## Crystals that contain boron screened by elastic constant C11

Among 11 crystals that contain boron, one with an elastic constant C11 of 116.54 GPa, within 10.00 GPa, was sought. Each candidate was calculated in turn with PET-OMat-S in UPET 0.3.1.

Values of the formation energy were available from earlier calculations for all candidates. They are collected in the table below.

| candidate | formation energy (eV/atom) |
|---|---|
| AlB4PN4 (R3m) | -0.70 |
| In3BP4 (P-43m) | -0.09 |
| Li6Si2B (P-62m) | 0.04 |
| ScBN2 (R-3m) | -0.29 |
| VSnBC (P3m1) | 0.25 |
| Ga2B2PN3 (P3m1) | -0.37 |
| AlBP2 (R3m) | -0.23 |
| Al2InB2N5 (R3m) | -0.59 |
| La3InB (Pm-3m) | -0.18 |
| InBP2 (P-4m2) | 0.05 |
| Al2GaBN4 (I-4) | -1.00 |

Among crystals that contain boron, a higher formation energy mostly went with a lower elastic constant C11 in earlier results, and the search made use of this.

The search began with Al2InB2N5, whose elastic constant C11 came out as 219.66 GPa.

Since the value was too high, AlBP2 was calculated next, as its formation energy of -0.23 eV/atom was higher. The result was 181.26 GPa.

To bring the value down, a higher formation energy was needed. Li6Si2B, with a formation energy of 0.04 eV/atom, came next and gave 106.63 GPa.

The target of 116.54 GPa was met by Li6Si2B, at 106.63 GPa, after three runs.